The question: at which pressure does the c-axis Drude plasma energy of In (I4/mmm) reach 10.20 eV, within 0.09 eV? We answer it with PBE calculations in VASP. Only 0, 2, 4 and 8 GPa can be used as settings.

At 0 GPa, the first run gives 9.86 eV. As the first run was made at an end of the range and fell short, there is just one direction left to explore. Trying 2 GPa gives 10.21 eV. This meets the target of 10.20 eV. The search took two runs.